The biaxial strain in the (0001) plane at which the in-plane stress of MgGeO3 (R32) attains 5.26 GPa, to within 1.00 GPa, is to be determined. For this purpose, calculations are carried out with rigid-ion Morse using LAMMPS. The settings open to calculation are restricted to -2.4, -1.2, +1.2 and +2.4 %.

At +2.4 %, the first run yields 8.86 GPa.

The value obtained so far is too high. Since more stretching needs more tensile stress, the next run is made at −1.2 %, which gives −5.08 GPa.

A straight line through the last two runs reaches the target at about +1.5 %. The nearest available setting is +1.2 %, which gives 4.64 GPa.

This value lies within the tolerance of the target, so the search is concluded after three runs.